### Search over biaxial strain in the (100) plane for a target strain normal to the plane of Al2In2Sb3As (Pmm2)

Target: a strain normal to the plane of -0.569 % for Al2In2Sb3As (Pmm2), within 0.100 %. Parameter: biaxial strain in the (100) plane. Method: PET-OMAD-S in UPET. Calculations are available only at the following settings: -1.6, -0.8, +0.8 and +1.6 %.

The search starts at -1.6 %, with a result of 1.205 %.

A crystal that is stretched in a plane usually gets thinner across it, and the value so far is too high. The next run accordingly uses +0.8 % and yields -0.550 %.

This meets the target of -0.569 % within the tolerance, and the search stops here.